### Adjusting strain along [11-20] under uniaxial stress to reach a target isotopically pure lattice thermal conductivity at 300 K in SrMg2N2 (P-3m1)

This section reports on a search for the strain along [11-20] under uniaxial stress at which SrMg2N2 (P-3m1) attains an isotopically pure lattice thermal conductivity at 300 K of 9.1 W/(m K), with a tolerance of 0.1 W/(m K). All runs use PBEsol in VASP 6.6.1. The runs are restricted to -1.6, -0.8, 0, +0.8 and +1.6 %, and no other settings are available.

The initial run was made at 0 % and produced 9.8 W/(m K).

To determine the direction of change, given that the value is too high, a second run was made at −1.6 %. It produced 10.1 W/(m K).

The last step went in the wrong direction, so the next run was made on the other side, at +0.8 %. It gave 9.5 W/(m K).

A linear estimate from the last two results places the target at about +2.40 %. The run was made at +1.6 %, the closest setting available, and yielded 9.1 W/(m K).

The result is within the tolerance, so no further runs are required.